Target: an electron affinity of 4.563 eV ± 0.010 eV for AgBP2S6 (single layer). The setting varied is biaxial strain in its plane, and each run is a PBEsol calculation in GPAW 26.7.0. Geometry relaxation was done separately with PBE, and the resulting structures were used as they stood. The available settings are limited to -1.5, -0.75, 0, +0.75 and +1.5 %.

The search begins at -0.75 %, which yields 4.508 eV. The value is below the target. With only one point the direction is unclear, so +0.75 % is tried next, giving 4.611 eV. The last two runs, joined by a straight line, point to about +0.05 %. Taking the nearest available setting, 0 %, gives 4.559 eV. This meets the target within the tolerance, and the search finished after three runs.